Li2TaNbO6 (R-3): the pressure at which a target band gap is reached

It is to be determined at which pressure a band gap of 2.972 eV ± 0.008 eV is obtained for Li2TaNbO6 (R-3). PBE calculations are run in Quantum ESPRESSO for this. Runs may be carried out at 0, 2, 4 and 8 GPa, and at no other settings.

First, 2 GPa is tried. This gives 2.861 eV.
Too low a value is found, but one run does not show the direction. A second run at 0 GPa gives 2.819 eV.
The linear estimate from the last two runs is about 7.3 GPa. At 8 GPa, the closest setting available, 2.975 eV is obtained.
The result lies close enough to the target, and no further runs are needed. In total, three runs were made.